At what pressure does the volume per atom of NiRuSi2 (P4/mmm) reach 11.86 Å³, within 0.02 Å³? Calculations with PBE in VASP answer this. Only 0, 1.5, 3 and 6 GPa can be used as settings.

The search starts at 0 GPa. The result there is 12.02 Å³.

The value so far is too high. It is known that pressure lowers the volume per atom. The next setting is therefore 1.5 GPa. It gives 11.94 Å³.

By a straight line through the last two results, the target lies at about 3.0 GPa. 3 GPa is the nearest setting that can be used. It gives 11.86 Å³.

This lies close enough to the target of 11.86 Å³. The search stops after three runs.